Search across crystals that contain gallium for a given volume per atom

This workflow searches 10 crystals that contain gallium for a volume per atom of 20.617 Å³, accepting results within 0.500 Å³. Each candidate is calculated in turn with SOGGA11 in VASP 6.6.1.

The table below gives the known mean atomic mass of every candidate.

```
candidate,structure,mean atomic mass (u)
AlGa3P4,Amm2,45.01
GaCuO2,R-3m,41.32
Ga2Mo3,P4/mbm,85.46
GaN,wurtzite,41.87
Ga4SbP3,P-43m,61.70
Ga4BiP3,P-43m,72.60
AlGa3Sb4,Amm2,90.40
Ga4AsP3,P-43m,55.84
AgGaS2,I-42d,60.43
Ga3AlAs4,Amm2,66.98
```

The choice of candidate is guided by earlier results for crystals that contain gallium: in these, the mean atomic mass and volume per atom mostly rise together, so a higher mean atomic mass points to a larger volume per atom. We begin with GaN, which gives 11.392 Å³. Too low. The next choice is Ga4BiP3, whose mean atomic mass of 72.60 u is higher, and it yields 22.807 Å³. The last two results, joined by a straight line, indicate a mean atomic mass of around 66.70 u. The closest candidate still available is Ga3AlAs4 (66.98 u). Its result is 22.813 Å³. Unexpectedly, Ga3AlAs4 moves the result away from the target, indicating that more than the mean atomic mass is at work. Further candidates are therefore calculated. Since the value is too high, AgGaS2 is tried next because of its lower mean atomic mass of 60.43 u. Its result is 22.116 Å³. A straight line through the last two results puts the target at a mean atomic mass of about 46.34 u. Of the remaining candidates, AlGa3P4 comes closest (45.01 u), and it gives 20.367 Å³. As this falls within the tolerance, the search ends with this crystal after five runs.